# Searching among crystals that contain tin for a wanted band gap

Among 15 crystals that contain tin, I searched for the one whose band gap is 2.03 eV, with a tolerance of 0.10 eV. I calculated the band gap for each candidate in turn using SCAN in VASP 6.6.1. The atomic positions and cell shapes come from a relaxation that I had done before with PBEsol. I started from the known mean atomic mass of the candidates, listed below.

```
candidate              mean atomic mass (u)
SiGeSn3C3 (P3m1)                         62
NiPdSn2 (Pmn2_1)                        101
HfWSi4Sn2O16 (P-4m2)                     40
SnTe (rock salt)                        123
Sn2TeS (R-3m)                            99
SrSnO2 (P2_1/m)                          60
Mn3Fe3GeSn (P-6m2)                       65
BaSrZrSnO6 (P4_2/mmc)                    53
Zr3Sn3N8 (R-3m)                          53
Rb2SrSnIBr5 (Pmmm)                       90
TaSiSnC (P3m1)                           85
Na2MoSnO6 (R-3)                          36
Zn4SiGe2SnN8 (P1)                        42
Al3InSn2O8 (Cm)                          40
Zr2HfSn3N8 (C2/m)                        59
```

Earlier results for crystals that contain tin show that those with a higher mean atomic mass mostly have a smaller band gap. I used this to guide my choice. My first calculation was for Mn3Fe3GeSn, with a result of 0.00 eV. Because the result was too low, I looked for a lower mean atomic mass and chose Na2MoSnO6 at 36 u. I got 2.70 eV. A linear estimate from the last two results pointed to a mean atomic mass of about 43 u. I picked Zn4SiGe2SnN8, with 42 u, as the closest remaining crystal and obtained 2.02 eV. So this is the crystal I was searching for, and I stopped at this point.